**Search over share of Y replaced by Sc for the volume per atom of YCu (CsCl type)**

Calculations with PBEsol in the unnamed code were used to find the share of Y replaced by Sc at which the volume per atom of YCu (CsCl type) came to 17.5 Å³, to within 0.2 Å³. Runs were available for 0, 25, 50, 75 and 100 %, and only for these.

The run at 50 % came first and yielded 18.3 Å³. A second run was made at 25 %, because the value was too high and one run did not show the direction. This run gave 19.2 Å³. The straight line through the last two points crossed the target at about 72 %. At 75 %, the nearest setting, the result was 17.4 Å³. The search ended here, since the result was within the tolerance.